Here, 10 crystals that contain aluminium are candidates, and the task is to find one whose minimum direct gap is 3.17 eV, within 0.09 eV. Minimum direct gap is calculated for each in turn with PBE0@PBE in GPAW. PBEsol was used beforehand to relax the crystal structures.

Below, the known mean atomic mass is given for each candidate.

```
candidate   structure  mean atomic mass (u)
Al3GaP4            Cm                    34
Y3AlGa2N6          Cm                    43
YAlO3        P6_3/mmc                    33
Al2InN3          P3m1                    35
AlGaIn2N4          Pm                    48
Al2Se3             Cc                    58
AlInAs2           R3m                    73
Zn2AlIn3O8       R-3m                    45
AlIn3SbP3         R3m                    73
Al2GaAsP2          Cm                    43
```

Guiding the choice here is a trend from earlier results for crystals that contain aluminium, in which a higher mean atomic mass mostly comes with a smaller minimum direct gap.

The search begins with Al2GaAsP2, which gives 2.95 eV.

Al3GaP4 follows, as its mean atomic mass of 34 u is lower and the last result was too low. The result is 3.15 eV.

This is within the tolerance of the target, so this crystal is the one sought.